### Control of the pressure to set the Drude plasma energy of Zr (hcp)

At which pressure does Zr (hcp) attain a Drude plasma energy of 4.25 eV (tolerance 0.03 eV)? This is addressed with PBEsol calculations performed in VASP. Calculations are available only at the following settings: 0, 2, 4 and 8 GPa.

The first run, at 0 GPa, gives 4.16 eV. An extreme setting was tried first. Its result was too low, which leaves only the settings on one side of it. Of these, 2 GPa is run next and gives 4.26 eV. With this result inside the tolerance, the search concludes after two runs. Interpolation between runs gives exactly 4.25 eV at about 1.80 GPa.